Which of the crystals that contain gallium has the desired Young's modulus?

Calculations with PET-OMat-S in UPET are used to identify which of 10 crystals that contain gallium reaches a Young's modulus of 37 GPa, within 6 GPa. The candidates are treated one at a time.

The table below lists the candidates together with their mean nearest-neighbour distance, as obtained in earlier calculations.

```
candidate             mean nearest-neighbour distance (Å)
Ga2In3Sb3As2 (Imm2)                                 2.700
ScAl3Ga4S12 (R3)                                    2.409
Ga4Au (Ccce)                                        2.646
Ga2In2As3P (Pmm2)                                   2.521
AlGaSbAs (Pm)                                       2.541
Al3GaSbAs3 (R3m)                                    2.522
Sc6Al3GaIn2N12 (P-1)                                2.169
Zr2GaInN4 (Cmmm)                                    2.265
GaAuTe2 (R3m)                                       2.697
Al2Ga3In3As8 (Pm)                                   2.519
```

Previous results for crystals that contain gallium reveal that the mean nearest-neighbour distance and the Young's modulus tend to move in opposite directions, those with a larger mean nearest-neighbour distance mostly having a lower Young's modulus. This helps to narrow the search.

For Al3GaSbAs3, the first crystal examined, the result is 90 GPa. With the value above the target, Ga4Au is chosen for its larger mean nearest-neighbour distance of 2.646 Å. Its result is 37 GPa. This is the crystal the search was meant to find, and it took two runs to reach it.